The task is to find, among 12 crystals of space group C222, one with a longitudinal speed of sound of 8.047 km/s, give or take 0.200 km/s. Each candidate is calculated in turn with MACE-MPA-0 in MACE 0.3.16.

The volume per atom of every candidate is known from previous calculations. Here they are.

```
candidate    volume per atom (Å³)
Ta2NbSi6                   14.521
CoAgSn8                    24.361
Ta2NbGe6                   16.233
AuPdBi4Sb4                 28.208
Ta2WSi6                    14.063
ScNb2AlO8                  12.862
CoCuSn8                    23.488
HfTaGe2O8                  12.665
CoAuSn8                    24.247
Ti2MoSi4Ge2                14.501
ZrHf3O8                    14.441
Cr2WSi6                    12.564
```

Earlier results for crystals of space group C222 show a pattern. Those with a larger volume per atom mostly have a lower longitudinal speed of sound. That helps steer the search.

We start with CoAuSn8. The calculation gives 3.101 km/s.

That is too low, so the next candidate should have a smaller volume per atom. The choice is Cr2WSi6, whose volume per atom is 12.564 Å³. It gives 8.039 km/s.

This crystal matches 8.047 km/s closely enough. The search is over.